Shear strain between [0001] and [11-20] and the band gap of BeO (wurtzite)

At which shear strain between [0001] and [11-20] does the band gap of BeO (wurtzite) reach 7.621 eV, within 0.005 eV? PBE calculations in FLEUR MaX-R8.1 answer this. All crystal structures are those relaxed with PBEsol before the present runs. The answer is limited to the computed settings, which are 0, +1.12, +2.25 and +3.38 %.

First run: +3.38 %, giving 7.544 eV.

A value below the target at the end of the range leaves only one direction open. The run with +1.12 % comes next and gives 7.618 eV.

This value is close enough to 7.621 eV, so no further runs are needed. Total: two runs.